Using UPET with PET-OMat-S, runs at several values of the biaxial strain in the (100) plane are made until the volume per atom of MgZnO2 (P4/mmm) is within 0.020 Å³ of 9.829 Å³. Runs are available only at the following settings: -2.25, -1.5, -0.75 and 0 %.

Starting at 0 %, the calculation gives 9.942 Å³. The value so far is too high. Since stretching a crystal usually gives it more volume, the next setting to try is -1.5 %, and it gives 9.738 Å³. A straight line through the last two runs reaches the target at about -0.83 %. The nearest available setting is -0.75 %, which gives 9.838 Å³. This result is close enough to the target of 9.829 Å³, and the search stops after three runs.